Data for Sb2Te3 (R-3m): lattice parameter a against pressure

The pressure at which the lattice parameter a of Sb2Te3 (R-3m) comes to 4.2500 Å, within 0.0070 Å, is sought. Calculations were performed with r2SCAN+rVV10 in VASP. No settings other than 0, 1.5, 3 and 6 GPa were considered in the calculations.

First, a run at 0 GPa is performed, giving 4.2894 Å. The next run used 3 GPa, which gave 4.2207 Å. This setting was chosen on the side indicated by physics, since pressure usually shortens the lattice parameters and the preceding value was too high. The target is estimated at about 1.7 GPa by a straight line through the two latest runs. The nearest setting that can be used is 1.5 GPa, and it gives 4.2542 Å. The deviation from the target is within the tolerance. The search was therefore closed.

The runs are summarized in the following table in the order in which they were made.

| pressure (GPa) | a (Å) |
|---|---|
| 0 | 4.2894 |
| 3 | 4.2207 |
| 1.5 | 4.2542 |